For SiC (P6_3mc), the goal is a minimum direct gap of 4.49 eV within 0.01 eV, and G0W0@r2SCAN calculations in VASP 6.6.1 are used to find the shear strain between [1-100] and [11-20] that achieves it. The crystal structures used here had been relaxed beforehand with a different method, HSE06. Runs were possible at 0, +1.5, +3 and +4.5 % and at no other settings, which limits the question to these points.

The search opens with a run at 0 %, which gives 4.55 eV. With the first run at a limit of the range and its value too high, the search could move in one direction only. It turned next to +1.5 %, and the result was 4.49 eV. This meets the target of 4.49 eV within the tolerance, and the search stops.